**Screening of crystals that contain tellurium by minimum direct gap**

Target for this search: a minimum direct gap of 0.341 eV, within 0.070 eV, among 14 crystals that contain tellurium. The candidates are calculated one by one with r2SCAN+D3(BJ) in GPAW 26.7.0. For each candidate, the formation energy is available from earlier work and is summarised here.

| candidate | structure | formation energy (eV/atom) |
|---|---|---|
| Ga2In6Te3Se5 | Pm | −0.5494 |
| WMoTeS3 | Pm | −0.8080 |
| KNaTe | P4/nmm | −1.2154 |
| Al2TeSe | P3m1 | −0.5910 |
| Bi5AsTe5Se4 | P3m1 | −0.2623 |
| Bi3SbTe4S2 | Cm | −0.2865 |
| Sb4Te5Se | P2/m | −0.1562 |
| Ga4TeSe3 | P3m1 | −0.5998 |
| HgPbTe2 | R3m | −0.1626 |
| W2TeSe2S | P3m1 | −0.5531 |
| TeBr2 | rutile | −0.3269 |
| As4TeSeS4 | Imm2 | −0.0289 |
| Bi2Te3 | R-3m | −0.2638 |
| In2TeSe | Pmn2_1 | −0.5509 |

The choice is guided by a trend seen in earlier results for crystals that contain tellurium: where the formation energy is higher, the minimum direct gap is mostly smaller.

First, Bi5AsTe5Se4 was calculated, giving 0.251 eV. Too low. Following the rule of thumb, TeBr2 was chosen next for its lower formation energy of −0.3269 eV/atom, and it gave 1.007 eV. The result exceeds the target. The next candidate is therefore Bi2Te3, whose formation energy is higher at −0.2638 eV/atom. Its result was 0.654 eV. The search ends here without a match. On the results so far and the rule that guided the search, the wanted crystal should have a formation energy between −0.2638 eV/atom and −0.2623 eV/atom, yet none of the untried candidates falls in that range. The closest result was that of Bi5AsTe5Se4, at 0.251 eV.